Finding the biaxial strain in the (001) plane at which Ba2SrSn3O9 (P4/mmm) reaches the wanted band gap

We look for the biaxial strain in the (001) plane at which Ba2SrSn3O9 (P4/mmm) has a band gap of 2.513 eV, within 0.060 eV. All runs use HSE06@PBE in GPAW 26.7.0. All calculations use structures relaxed with PBEsol. Calculations can be run at -3, -1.5, 0, +1.5 and +3 % and at no other settings.

The first run, at 0 %, gives 2.779 eV. Too high. One point gives no direction, so the second run is at +1.5 %, giving 2.498 eV. With 2.498 eV at +1.5 %, the target is met after two runs. By interpolation, the value would be exactly 2.513 eV at about +1.42 %.